Identification of a crystal with a specified effective hole mass among crystals of four elements

A crystal with an effective hole mass of 2.17 mₑ, within a tolerance of 0.06 mₑ, is sought among 12 crystals of four elements. Calculations are performed one crystal at a time, with PBE in CP2K. All structures were relaxed beforehand with r2SCAN, and these geometries were kept for the present calculations. The band gap of each candidate is known from earlier calculations and is listed below.

| candidate | structure | band gap (eV) |
|---|---|---|
| Si2GeSnS8 | P3 | 0.8 |
| Si2GeSnO8 | P3m1 | 3.0 |
| Ba2ZrPbO6 | Fm-3m | 2.3 |
| Ca2TiPbO6 | Amm2 | 1.2 |
| Ba3Hf2TiO9 | P-3m1 | 2.6 |
| La2YAl3O9 | P-3m1 | 3.1 |
| Rb2KInF6 | Fm-3m | 5.5 |
| K3NaSe2O6 | P-3 | 4.4 |
| TaPb2BiO6 | C2/m | 1.7 |
| ZrHf2SnO8 | I-42m | 3.9 |
| Hf2SnPbO6 | Amm2 | 2.3 |
| La2TaAlO7 | Cmmm | 0.7 |

Earlier results for crystals of four elements show that those with a larger band gap mostly have a larger effective hole mass. This is used to guide the choice of candidates. Si2GeSnO8 was calculated first and yielded 2.10 mₑ. To bring the value up, the next pick had a larger band gap. It was La2YAl3O9, whose band gap was 3.1 eV, and the result was 0.82 mₑ. Contrary to expectation, La2YAl3O9 gave a result further from the target, so the band gap cannot serve as the sole guide. Further candidates are considered. Being below the target, the result points to a larger band gap. For Rb2KInF6 (band gap 5.5 eV), the calculation gave 2.19 mₑ. The result lies within the tolerance, and the crystal is taken as the one that was looked for.